At which strain along [0001] under uniaxial stress does the volume per atom of Ac4LiHgGe2 (R-3m) reach 31.02 Å³, within 0.02 Å³? This is answered by calculations with r2SCAN in the unnamed plane-wave code. Calculations are available only at the following settings: 0, +1, +2 and +3 %.

The search starts at +3 %. The result there is 31.40 Å³.

The current value is too high, and stretching a crystal usually gives it more volume. Accordingly, +1 % is chosen next. It gives 31.17 Å³.

From a linear estimate based on the last two runs, the target should be reached at roughly -0.3 %. The nearest available setting is 0 %, so the next run is made there. It gives 31.03 Å³.

The target is reached within the tolerance after three runs, and the search ends here.